## Setting the band gap of MgScNO (P4/mmm) through adjustment of the strain along [001] under uniaxial stress

The aim is to find the strain along [001] under uniaxial stress at which the band gap of MgScNO (P4/mmm) reaches 1.779 eV, to within 0.006 eV. This is answered with TASK calculations in VASP. The crystal structures were relaxed beforehand with r2SCAN, a different method from the one used for the values here. Only the settings -2.4, -1.2, 0, +1.2 and +2.4 % are available for these runs.

Run one is made at 0 % and gives 1.730 eV.
The value is too low. With only one point there is no indication of direction, so a second run follows at +2.4 %, giving 1.635 eV.
On a linear estimate from the two most recent runs, the target lies near -1.2 %. A run at -1.2 %, the nearest available setting, gives 1.761 eV.
Still short of the target, though heading the right way, so the next run goes on to -2.4 %. The result is 1.776 eV.
That lies within tolerance of the target of 1.779 eV, and the search stops after four runs.